Among 14 crystals of space group P-43m, we searched for one with a minimum optical phonon frequency of 329.66 cm⁻¹ to within 8.00 cm⁻¹. Each candidate was calculated in turn with PBEsol as implemented in VASP 6.6.1. Earlier calculations provide the bulk modulus for every candidate. These values are given in the following table.

```
candidate    bulk modulus (GPa)
Ge5C3                    135.09
Zr4CoIr3Sb4              160.35
K4TiSe4                   17.77
Na3LiI4                   12.31
Al4SbP3                   75.99
Si3Sb4                    48.72
In4BiP3                   55.59
Rb4TiSe4                  15.30
Mg4Se3S                   50.46
SiGe3C4                  194.88
Ti4PdPt3Ge4              163.11
Al3BN4                   231.97
Cs4TiSe4                  13.43
Al3InP4                   81.58
```

Among crystals of space group P-43m, a higher bulk modulus mostly goes with a higher minimum optical phonon frequency, according to earlier results. We use this to guide the search. Al4SbP3 was calculated first and gave a minimum optical phonon frequency of 95.47 cm⁻¹. With the result below the target, we turned to Al3BN4, whose bulk modulus of 231.97 GPa is higher. It yielded 332.32 cm⁻¹. It is therefore the crystal that was looked for. The search required two runs.